One at a time, 14 crystals of space group I-4m2 are calculated with SCAN in VASP 6.6.1 until one has a band gap of 7.6 eV, within 0.2 eV.

The table lists the formation energy for each candidate, taken from earlier calculations.

```
candidate,formation energy (eV/atom)
Al2InAsP2,-0.551
In5As2P3,-0.323
Mo3Ge5Sn2,0.569
ZrHfSi2O8,-3.525
Cd3SeS2,-0.742
KInF4,-2.732
KGaF4,-2.872
Si3Ge5Sn2,0.086
GaPb,0.181
Si5Ge,0.011
Ge5Sn2Pb3,0.151
Al3Sb2As,-0.307
ZrHfGe2O8,-2.839
KAlF4,-3.538
```

Earlier results for crystals of space group I-4m2 show that those with a higher formation energy mostly have a smaller band gap. This guides the choice here, though the rule is drawn from crystals of space group I-4m2 only.

Mo3Ge5Sn2 is calculated first and gives 0.0 eV. The result falls short. Choosing a lower formation energy leads to ZrHfSi2O8 (-3.525 eV/atom), which gives 5.4 eV. Too low. The next candidate should have a lower formation energy, so KAlF4 (-3.538 eV/atom) is tried. It gives 7.5 eV. This is the crystal in question, and the search ends.